Finding the share of Zn replaced by Cd that sets the volume per atom of ZnCo2Si (P4/mmm)

At what share of Zn replaced by Cd does the volume per atom of ZnCo2Si (P4/mmm) reach 11.383 Å³, to within 0.080 Å³? We answer this with calculations using r2SCAN in the unnamed code. It should be borne in mind that the computations are limited to 0, 33.3, 66.7 and 100 %.

At 66.7 % the calculation gives 11.870 Å³.

Too high so far. To learn which way the value moves, we add a run at 0 %, which yields 10.810 Å³.

A straight line through the last two runs reaches the target at about 36 %. The nearest available setting is 33.3 %, which gives 11.375 Å³.

We are within the tolerance, so the search is complete.